This entry records a search for the strain along [111] under uniaxial stress at which PbS (rock salt) has a mean nearest-neighbour distance of 2.995 Å, to within 0.001 Å. All runs use PET-MAD-S 1.6 in UPET. Only the settings 0, +1.2, +2.4 and +3.6 % were available for the calculations.

The series began at +2.4 %, with a result of 2.999 Å.

Given that stretching a crystal usually moves its atoms apart, a value that is too high indicates on which side the next setting should lie. Accordingly, +1.2 % was chosen and gave 2.995 Å.

This result falls within the accepted tolerance around the target of 2.995 Å. No further setting was tested.